At which thickness of a film with (010) faces does MgGeN2 (Pna2_1) have a mean nearest-neighbour distance of 1.9011 Å, within 0.0020 Å? We answer this question with PET-OMat-S calculations in UPET. Only the settings 6.6, 10, 13.3 and 16.6 Å are open to us for calculations.

We begin with a run at 10 Å, which gives 1.8928 Å.

Because the result is too low and one run gives no direction, we add a run at 13.3 Å, which yields 1.9019 Å. The result falls within the tolerance, so no further run is needed.